Calculations with r2SCAN in the unnamed plane-wave code were made, one candidate at a time, to find which of 10 crystals that contain nickel had a density of 6.4 g/cm³ within 0.2 g/cm³. Each candidate's mean atomic mass, known beforehand, is given in the table below.

| candidate | structure | mean atomic mass (u) |
|---|---|---|
| Al3Ni2 | P-3m1 | 39.67 |
| ZnCd3Ni | Pm-3m | 92.26 |
| FeNi | P4/mmm | 57.27 |
| BeNiAg3 | cubic perovskite | 78.26 |
| Al3Ni | Pnma | 34.91 |
| AlNi3 | Cu3Au type | 50.77 |
| AlNi | CsCl type | 42.84 |
| AlNi | zinc blende | 42.84 |
| Ni3Ge | Cu3Au type | 62.18 |
| NiO2 | P-3m1 | 30.23 |

Among crystals that contain nickel, earlier results had shown that the density was mostly higher where the mean atomic mass was higher. The candidates were picked with this in mind.

The search began with NiO2, which gave 5.2 g/cm³. The result was too low. Next came AlNi (zinc blende), with a higher mean atomic mass of 42.84 u, which gave 3.8 g/cm³. Against the rule of thumb, AlNi (zinc blende) took the result further from the target. The mean atomic mass was clearly not the only factor, and the search continued. Being too low, the result pointed to a higher mean atomic mass. BeNiAg3 (78.26 u) was calculated next and gave 6.4 g/cm³. This crystal met the target within the tolerance, so the search ended here.